**Finding the share of Si replaced by B that gives Si7GeSn2 (Cm) a wanted lattice parameter a**

Here we search for the share of Si replaced by B that gives Si7GeSn2 (Cm) a lattice parameter a of 20.7765 Å, within 0.0400 Å, using PBE in Quantum ESPRESSO 7.5. The choice is limited to 0, 3.57, 7.14 and 14.29 %, the only settings at which runs can be made.

We start at 14.29 % and get 20.4860 Å. The first result, taken at an end of the range, was too low. That leaves settings on one side only, so we go on with 7.14 %, which yields 20.6689 Å.

A straight line through the last two runs reaches the target at about 2.9 %. The nearest available setting is 3.57 %, which gives 20.8560 Å. The target 20.7765 Å falls between the results of the neighbouring settings 3.57 % and 7.14 %. Both are outside the tolerance, so no setting succeeds. The nearest is 3.57 % with 20.8560 Å, and a line through both results crosses the target at roughly 5.1 %.